Search among 12 films that contain carbon for a surface energy of −0.92 J/m² within 0.09 J/m², calculating one candidate at a time with SevenNet-0 in SevenNet.

From earlier calculations, the candidates have the following mean nearest-neighbour distances.

```
candidate         crystal structure    film  mean nearest-neighbour distance (Å)
ZrNbCN(11-20)                   R3m   8.0 Å                                 2.14
Ti2NbCN2(001)                  Immm  13.7 Å                                 2.11
Ge3C2(110)                     Imm2   4.9 Å                                 2.01
SiSnC(11-20)                   P3m1   5.5 Å                                 1.99
HfTaC2(11-20)                  R-3m   8.0 Å                                 2.18
Mg3NiC4(010)                   Immm  10.8 Å                                 1.75
Si3SnC2(11-20)                 P3m1   5.3 Å                                 1.96
GeC5(11-20)                    P3m1   8.3 Å                                 1.59
Si3GeSnC3(11-20)                R3m   6.7 Å                                 1.96
Si2GeSnC2(11-20)               P3m1   7.0 Å                                 1.99
Sc3CoC4(100)                   Immm   8.5 Å                                 1.84
TiNb3CN3(11-20)                 R3m   4.6 Å                                 2.07
```

Among films that contain carbon, a larger mean nearest-neighbour distance has mostly gone with a higher surface energy in earlier results. The choice follows this.

Run 1 is ZrNbCN(11-20), with surface energy at 2.10 J/m².

To bring the result down, GeC5(11-20) was tried, having a smaller mean nearest-neighbour distance of 1.59 Å. It gives −0.93 J/m².

This crystal lies within tolerance of the target, and the search is complete.